Search for the biaxial strain in the (110) plane that brings the volume per atom of Ge (diamond) to 22.504 Å³, within 0.030 Å³, using PBEsol calculations in GPAW. We are restricted to -1.5, -1, -0.5 and 0 %. Any other setting cannot be run.

Began at 0 % and got 23.002 Å³. The result is too high, and stretching a crystal usually gives it more volume. Moved to -0.5 % accordingly, which gives 22.830 Å³. A straight line through the last two runs reaches the target at about -1.45 %. Nearest available setting is -1.5 %, which gives 22.494 Å³. This is close enough to 22.504 Å³, so the search ends here, after three runs.